### A crystal with the wanted band gap, picked from crystals that contain oxygen

We want a crystal with a band gap of 5.3 eV, within 0.2 eV, from a list of 13 crystals that contain oxygen. Method: mBJ, program: VASP, one candidate per run. Before these calculations, all structures had been relaxed with PBE. For guidance, the mean atomic mass of each candidate, already known:

| candidate | mean atomic mass (u) |
|---|---|
| SiGeN2O (P2_1) | 28.9 |
| BaSrZr2O6 (Pmn2_1) | 50.3 |
| Y2ScAlO6 (P4/mmm) | 34.6 |
| Mn2O3 (Ia-3) | 31.6 |
| YNbO4 (Cmmm) | 41.0 |
| NaReO4 (I4_1/a) | 45.5 |
| Mg3N2O8 (P2_1/c) | 17.6 |
| ZrO2 (fluorite) | 41.1 |
| RbHf2AlS4O2 (Cmmm) | 63.0 |
| CsSbH2O4 (P2_1) | 40.1 |
| VAlAg4O6 (F222) | 50.4 |
| Ca2TiSnO6 (Pmm2) | 34.3 |
| Ta3SbO10 (Pm) | 58.9 |

The choice is guided by earlier results for crystals that contain oxygen, where a higher mean atomic mass mostly came with a smaller band gap.

Starting with BaSrZr2O6: 4.4 eV. Below target. Next is ZrO2, with a lower mean atomic mass (41.1 u). Result: 4.4 eV. That falls short. Trying a lower mean atomic mass with Y2ScAlO6 (34.6 u) gives 3.4 eV. Not what the rule of thumb predicted: Y2ScAlO6 is further off. Mean atomic mass isn't everything here. On to the next. Mg3N2O8 follows, as its mean atomic mass of 17.6 u is lower and the last result was too low. The result is 7.7 eV. A straight line through the last two results puts the target at a mean atomic mass of about 27.1 u. Of those left, SiGeN2O (28.9 u) is closest, and it gives 5.3 eV. So this crystal is the one the search was after. Done after five runs.